## Screening crystals that contain tellurium for a target refractive index

The refractive index of 13 crystals that contain tellurium is to be calculated with PBEsol in VASP 6.6.1, one candidate at a time, until one meets 1.89 within 0.04.

Earlier calculations provide the minimum direct gap for every candidate, as summarised below.

| candidate | structure | minimum direct gap (eV) |
|---|---|---|
| K2TeCl6 | Fm-3m | 2.7 |
| Cs2HgTe2 | Pbam | 1.8 |
| BaTe | rock salt | 1.8 |
| Ca2TeSe | R3m | 2.5 |
| CaTeO4 | I4_1/a | 2.0 |
| Ca2MgTe3 | P-3m1 | 2.4 |
| TaCu3Te4 | P-43m | 1.6 |
| WTeO6 | R-3 | 2.4 |
| Li3NbTe3Se | R3m | 1.9 |
| MgZn4Te5 | I-4m2 | 1.3 |
| MgZnTeSe | P3m1 | 1.6 |
| BeTe | zinc blende | 3.6 |
| CaIn2Te4 | I-4 | 1.3 |

The choice of candidates was guided by earlier results for crystals that contain tellurium, in which a larger minimum direct gap mostly came with a lower refractive index. The search starts with Ca2TeSe, for which the refractive index is 2.05. The value exceeds the target, so the next candidate has a larger minimum direct gap. This is K2TeCl6, with 2.7 eV, and it gives 1.86. The search thus ends with this crystal as the one that was sought.